The task is to find the pressure that brings the lattice parameter c of Mn3CdTe4 (P-3m1) to 13.1157 Å, within 0.0200 Å. Each run is a calculation with optB86b-vdW in VASP. Calculations are available only at the following settings: 0, 1.5, 3, 4.5 and 6 GPa.

The first run, at 0 GPa, gives 13.2230 Å.
The current value is too high. We recall that pressure usually shortens the lattice parameters. This points to 3 GPa as the next setting, and the calculation gives 13.0165 Å.
A linear estimate from the last two results points to about 1.6 GPa. We take the closest setting, 1.5 GPa, and obtain 13.1170 Å.
This is within the tolerance. No further run is needed.

The runs described so far are gathered in the table below, in their original order.

| pressure (GPa) | c (Å) |
|---|---|
| 0 | 13.2230 |
| 3 | 13.0165 |
| 1.5 | 13.1170 |